Here is how I looked for the biaxial strain in the (001) plane that brings the volume per atom of Ti3NbSi2Ge2 (Pmm2) to 15.73 Å³, within 0.01 Å³. All runs used PET-MAD-S 1.6 in UPET. Runs are possible at -0.8, 0, +0.8 and +1.6 % and at no setting in between.

Starting at +1.6 %, the calculation gave 15.83 Å³.

With the current value too high, and given that stretching a crystal usually gives it more volume, the sensible next step was +0.8 %. It produced 15.73 Å³. Since that falls inside the tolerance, no further runs were needed. In total it took two runs.